Tuning the density of SiGeSn2O8 (I-4) through the biaxial strain in the (100) plane

Calculations with LAMMPS, using rigid-ion Morse, are employed to determine the biaxial strain in the (100) plane at which the density of SiGeSn2O8 (I-4) equals 6.049 g/cm³ to within 0.007 g/cm³. Calculations are, however, available only at -0.75, 0, +0.75 and +1.5 %, so the answer must be drawn from these settings alone.

We begin at 0 %, which gives 6.149 g/cm³.

It is known that stretching a crystal usually lowers its density. As the result obtained so far is too high, the search moves accordingly to +1.5 %, where the value is 6.053 g/cm³. With the target met to within the tolerance, nothing further is required.